The aim here is to find the pressure at which TlBiS2 (R-3m) has a volume per atom of 26.905 Å³, to within 0.050 Å³. The runs were done with r2SCAN in GPAW. Bear in mind that we can only look at 0, 0.5, 1, 1.5 and 2 GPa, since those are the settings for which runs can be done here.

The search begins at 0 GPa, which gives 27.219 Å³.

The value so far is too high. Since pressure lowers the volume per atom, the next setting to try is 1 GPa, which gives 26.658 Å³.

A straight line through the last two runs reaches the target at about 0.56 GPa. The nearest available setting is 0.5 GPa, which gives 26.930 Å³.

The search is finished: the result lies within the tolerance, reached in three runs.